The aim is to find, among 8 crystals of space group Pm-3m, a crystal with a volume per atom of 21.05 Å³, to within 0.50 Å³. Each candidate is calculated in turn with PBE in VASP. The table shows the mean atomic mass, which is known for all candidates.

```
candidate,mean atomic mass (u)
MoH6,14.6
Sn4S,101.4
Zr3CN3,46.8
Cu3OF3,37.7
Mg3CdSe4,62.7
Be3PbO,50.0
AlFe4,50.1
In3P4,66.9
```

I rely on a trend from earlier results for crystals of space group Pm-3m: those whose mean atomic mass is higher mostly have a volume per atom that is larger.

Starting with Zr3CN3, I obtain 13.47 Å³.

Since the value falls short, I move to a higher mean atomic mass and choose Mg3CdSe4 (62.7 u). The result is 21.90 Å³.

That is too high, so I turn to a crystal with a lower mean atomic mass: AlFe4, at 50.1 u. It gives 15.71 Å³.

After three runs, I find no untried candidate with a mean atomic mass between 50.1 u and 62.7 u, which is the range where the results so far and the search rule place the wanted crystal. The closest result was that of Mg3CdSe4, at 21.90 Å³.